This section finds, by MACE-MPA-0 calculations in MACE, the strain along [010] under uniaxial stress at which the uniaxial stress of Hf2TiVO8 (P2) comes within 0.4 GPa of 1.6 GPa. Calculations are available only at -2.4, -1.2, +1.2 and +2.4 %.

An initial calculation at -2.4 % gives -3.5 GPa. The result is too low. The next setting, +1.2 %, was taken on the side indicated by the fact that more stretching needs more tensile stress. It gave 1.8 GPa. The deviation from the target 1.6 GPa is within the tolerance, so the search stops here.